The goal is a volume per atom of 19.383 Å³, within 0.900 Å³, among 10 crystals that contain bromine. We calculate candidates one by one with SevenNet-l3i5+D3(BJ) in SevenNet 0.13.0. The following table gives the mean atomic mass, known in advance, for each candidate.

| candidate | mean atomic mass (u) |
|---|---|
| Cs2TlBiBr6 (Fm-3m) | 115.9 |
| CuH12C4Br2N20 (P4nc) | 14.5 |
| CuSbBr2F2 (Pmn2_1) | 63.9 |
| Na2InH4BrO4 (P4/nmm) | 25.7 |
| CsKSI3Br3 (R3m) | 91.6 |
| NbS2Br2 (P-1) | 63.4 |
| YTaBr7Cl (P1) | 86.5 |
| YTaBr7F (P1) | 84.8 |
| Li6CdBr8 (Fm-3m) | 52.9 |
| InCuBr4 (C2/m) | 83.0 |

We choose candidates using a trend from earlier results for crystals that contain bromine: where the mean atomic mass is higher, the volume per atom is mostly larger.

Our first calculation, for InCuBr4, yields 26.793 Å³. Too high, so we pick CuSbBr2F2, with a lower mean atomic mass of 63.9 u, and get 19.694 Å³. This crystal meets the target of 19.383 Å³, so the search ends after two runs.